At which strain along [001] under uniaxial stress does the minimum direct gap of NaMgAs (P4/nmm) come to 0.913 eV, within 0.006 eV? Calculations with revPBE in SIESTA are used to answer this. The available settings were limited to -1.5, -0.75, 0, +0.75 and +1.5 %.

The first run, at +0.75 %, gives 0.882 eV. This is too low, and one run does not show which way to go, so a second run is made at 0 %. It gives 0.913 eV. With this value inside the tolerance, the search stops after two runs.